### Screening crystals that contain tin by maximum zone-centre phonon frequency without LO shift

Search over 13 crystals that contain tin for a maximum zone-centre phonon frequency without LO shift of 160.8 cm⁻¹, within 20.0 cm⁻¹. One SevenNet-0 calculation per candidate, run in SevenNet 0.13.0.

The table lists the volume per atom of each candidate, taken from earlier calculations.

```
candidate         volume per atom (Å³)
Co2NiSn6 (P-3m1)                20.395
ZnSnO3 (R32)                    11.898
HfSiSn2O8 (P2)                  11.189
CuAg2Sn (P2_1/m)                17.837
GeSn2N4 (Pm)                    15.723
Cu5PdSn2 (Pm)                   14.810
Si7SnC8 (P3m1)                  11.204
WGe2SnO8 (P2/m)                 11.105
Ca6SnO8 (Fm-3m)                 14.794
CuSn2O3 (Cmm2)                  17.892
SiGeSn2O8 (P2)                  10.405
Sr2NbSnO6 (I4/m)                13.833
AgAu5Sn6 (P-3m1)                23.928
```

The choice of candidates follows a trend seen earlier for crystals that contain tin. Those with a larger volume per atom mostly have a lower maximum zone-centre phonon frequency without LO shift. The first candidate is Si7SnC8. Its maximum zone-centre phonon frequency without LO shift comes out as 859.9 cm⁻¹. To bring the value down, Co2NiSn6 is chosen for its larger volume per atom (20.395 Å³). Result: 159.8 cm⁻¹. The result is close enough to 160.8 cm⁻¹, and the search ends with this crystal.